# Biaxial strain in the (0001) plane required for a given density of Zn3HgS4 (P3m1)

Calculations with PBE in VASP are used to find the biaxial strain in the (0001) plane that gives Zn3HgS4 (P3m1) a density of 4.91 g/cm³, with a tolerance of 0.01 g/cm³. Runs are available at -1.5, -0.75, 0, +0.75 and +1.5 % and at no intermediate or further settings.

The run at 0 % is the first and gives 5.01 g/cm³. It is known that stretching a crystal usually lowers its density. With the current value too high, this points to +1.5 % as the next setting. The run gave 4.91 g/cm³. This is within the tolerance, so the search ends after two runs.